The goal is a crystal with a bulk modulus of 62.4 GPa. A deviation of up to 1.0 GPa is accepted. There are 11 crystals of space group P3m1 to choose from. We calculate them one by one with Stillinger-Weber in LAMMPS.

The following table lists the volume per atom of the candidates. All values come from earlier calculations.

| candidate | volume per atom (Å³) |
|---|---|
| Hg2TeS | 29.006 |
| Zn3CdSe4 | 23.920 |
| Zn3CdTe4 | 29.691 |
| Cd3TeS2 | 27.593 |
| ZnCd2HgSe2S2 | 25.084 |
| Zn3Hg3TeS5 | 23.753 |
| Cd4Hg2Te3Se3 | 30.727 |
| Cd8Te3Se4S | 29.537 |
| HgCdTe2 | 33.843 |
| Zn3CdS4 | 20.962 |
| Zn3Cd2HgSe6 | 25.148 |

For crystals of space group P3m1, a larger volume per atom mostly goes with a lower bulk modulus. The search uses this trend to pick candidates. The search begins with Zn3CdTe4, which gives a bulk modulus of 50.1 GPa. This lies below the target. We therefore try Cd3TeS2, whose volume per atom is smaller, at 27.593 Å³. Its result is 53.1 GPa. A straight line through the last two results puts the target at a volume per atom of about 21.089 Å³. Of the crystals left, Zn3CdS4 comes nearest, with 20.962 Å³. It gives 81.0 GPa. The last two results define a straight line. It meets the target at a volume per atom of about 25.383 Å³. Zn3Cd2HgSe6, at 25.148 Å³, is nearest among those left. It yields 59.9 GPa. A linear estimate from the last two results points to a volume per atom near 24.652 Å³. The closest remaining candidate is ZnCd2HgSe2S2 (25.084 Å³). Its result is 62.9 GPa. With 62.9 GPa, ZnCd2HgSe2S2 meets the target. The search ends after five runs.